**Matching a desired refractive index at 589 nm with excitons within crystals that contain oxygen**

Which of 12 crystals that contain oxygen has a refractive index at 589 nm with excitons of 2.7, within 0.1? Candidates are calculated one at a time with G0W0+BSE in VASP. The crystal structures had been relaxed beforehand with a different method, HSE06.

Below, each candidate is listed with its known mean atomic mass.

```
candidate,mean atomic mass (u)
ScAuO2 (R-3m),68
BaTiAl2O6 (R32),34
Li8GeSnO8 (Amm2),21
BaCaSnO4 (Cmc2_1),51
SrSnO3 (Pnma),51
Ca2ZrO4 (I4/mmm),34
SnO2 (rutile),50
In2O3 (R-3c),56
NbBiO4 (P2/c),61
ScAgO2 (R-3m),46
Na3LiC2O6 (P-6m2),16
ZrHf2TiO8 (C2/m),52
```

Among crystals that contain oxygen, a higher mean atomic mass mostly goes with a higher refractive index at 589 nm with excitons. This is known from earlier results. We use it to choose the next candidate. For Na3LiC2O6, the first candidate, the refractive index at 589 nm with excitons is 1.5. The value lies below the target. The next choice is ScAuO2, with a higher mean atomic mass of 68 u. It gives 2.9. From a straight line through the last two results, the target lies at a mean atomic mass of about 61 u. The next candidate is NbBiO4, with 61 u. Its result is 2.6. The crystal therefore meets the target. No further candidates were examined.